The phonon-limited electron mobility at 300 K of 8 crystals of space group F-43m is calculated one candidate at a time, with r2SCAN in VASP 6.6.1, until one comes within 8.00 cm²/(V s) of 65.05 cm²/(V s). For the mobility, the bands were fitted to HSE06 in VASP, and the electron–phonon couplings come from a GGA in Quantum ESPRESSO.

The table below lists the band gap of each candidate as obtained in earlier calculations.

| candidate | band gap (eV) |
|---|---|
| HfAl2Ru | 0.258 |
| TiAl2Ru | 0.620 |
| LiZrAlPd | 0.953 |
| MgZrTlIr | 0.791 |
| MgZrInIr | 0.880 |
| LiHfAlPd | 0.922 |
| LiTiAlPd | 0.926 |
| MgZrAlIr | 1.154 |

The choice was guided by a trend found in earlier results for crystals of space group F-43m: where the band gap is larger, the phonon-limited electron mobility at 300 K is mostly lower.

The first candidate is HfAl2Ru, with a calculated phonon-limited electron mobility at 300 K of 355.34 cm²/(V s).

Since the result is too high, LiHfAlPd is chosen next for its larger band gap of 0.922 eV. Its calculated value is 64.54 cm²/(V s).

As the result lies within the tolerance, the search ended with this crystal.